Which of 12 crystals of space group P4/nmm has an elastic constant C11 of 356 GPa, to within 20 GPa? The elastic constant C11 is calculated for one candidate at a time, with r2SCAN in the unnamed code.

From previous calculations we already know the volume per atom of each candidate. These values are collected in the following table.

```
candidate	volume per atom (Å³)
HfNbN	14.05
NaLiTe	25.01
ThPb2	31.24
LaZnSbO	21.46
ThAsTe	27.67
ThSbTe	30.27
HfTiC2	11.40
LiAlSi	17.77
WSiGe	14.24
HfTaC2	11.74
LiMgSb	21.53
TaNbN	13.09
```

In earlier results for crystals of space group P4/nmm, crystals with a larger volume per atom have usually had a lower elastic constant C11. The search makes use of this trend.

For NaLiTe, the first candidate, the calculated elastic constant C11 is 54 GPa. The result is below the target, so we move to a crystal with a smaller volume per atom. We choose HfNbN (14.05 Å³), which gives 357 GPa. That is within the tolerance, so the search ends here after two runs.